The search covers 8 crystals with the half-Heusler structure that contain silicon, of which one with a minimum direct gap of 1.998 eV, to within 0.030 eV, is required. Each candidate is calculated individually with G0W0@PBEsol in VASP. Relaxation of the crystal structures was carried out in advance with PBEsol. Known values of the mean atomic mass for all candidates are collected in the table below.

| candidate | mean atomic mass (u) |
|---|---|
| TiPdSi | 60.79 |
| HfNiSi | 88.42 |
| HfPdSi | 104.33 |
| TiPtSi | 90.34 |
| HfPtSi | 133.89 |
| VCoSi | 45.99 |
| ZrPtSi | 104.80 |
| ZrPdSi | 75.24 |

Among crystals with the half-Heusler structure that contain silicon, a higher mean atomic mass has in earlier results mostly gone together with a larger minimum direct gap. The search draws on this tendency. The first candidate is VCoSi, for which the minimum direct gap comes out as 1.712 eV. Since the value falls short of the target, the next candidate should have a higher mean atomic mass. The choice falls on ZrPdSi (75.24 u), which gives 1.752 eV. This result is too low, so a crystal with a higher mean atomic mass is taken next: HfNiSi, with a mean atomic mass of 88.42 u. It gives 1.803 eV. To raise the result, the search moves to a higher mean atomic mass, selecting HfPdSi (104.33 u). The value obtained is 2.027 eV. This identifies the crystal sought, and the search concludes after four runs.